## Matching a target elastic constant C33 among crystals of space group I4/mmm that contain tin

Among 9 crystals of space group I4/mmm that contain tin, a crystal with an elastic constant C33 of 150.94 GPa, within 2.00 GPa, was sought. Candidates were calculated one after another with MACE-MPA-0 in MACE 0.3.16.

Before the search, the mean nearest-neighbour distance of each candidate was known from earlier calculations. The values were these.

```
candidate    mean nearest-neighbour distance (Å)
MoSn2                                     2.9110
NiAgSn                                    2.6921
Sc2FeGe2Sn4                               2.6669
SnPb4Se2S3                                2.9722
AuSn3                                     3.2528
Sn5Te4Se                                  3.1190
ZnSn4Te5                                  3.0480
ZrCo2Sn2                                  2.6085
HoIr2Sn2                                  2.7577
```

In earlier results for crystals of space group I4/mmm that contain tin, those with a larger mean nearest-neighbour distance had mostly shown a lower elastic constant C33. The candidates were selected on this basis.

Calculation began with Sc2FeGe2Sn4, whose elastic constant C33 came out at 135.14 GPa.

This was too low, so a crystal with a smaller mean nearest-neighbour distance came next: ZrCo2Sn2, with 2.6085 Å. It gave 151.52 GPa.

With this result, the crystal that had been sought was found after two runs.